Which of 10 single layers has an effective hole mass of 0.493 mₑ, to within 0.030 mₑ? We calculate the effective hole mass for one candidate at a time, using r2SCAN+rVV10 in the unnamed code.

From earlier calculations we already know the minimum direct gap of each candidate:

| candidate | minimum direct gap (eV) |
|---|---|
| WMoTe4 | 1.17 |
| Th2SeS5 | 2.46 |
| SnS2 | 2.21 |
| TiGeO3 | 2.31 |
| BN | 5.37 |
| MoO3 | 3.11 |
| PtSn2Se3S3 | 1.53 |
| Pt2Sn3S10 | 2.04 |
| SnSb2Te2Se2 | 0.57 |
| PbBi2Te4 | 1.53 |

A helpful pattern from earlier results on single layers is that a larger minimum direct gap usually comes with a larger effective hole mass. We follow it when choosing. We start with MoO3, whose effective hole mass comes out as 1.164 mₑ. Too high. Following the rule of thumb, we move to a smaller minimum direct gap and try SnSb2Te2Se2 (0.57 eV), which gives 0.296 mₑ. The last two results define a straight line that reaches the target at a minimum direct gap of about 1.15 eV. WMoTe4, with 1.17 eV, is the closest of the remaining crystals, and it gives 0.500 mₑ. The result is near enough to 0.493 mₑ, and this crystal is the one we wanted.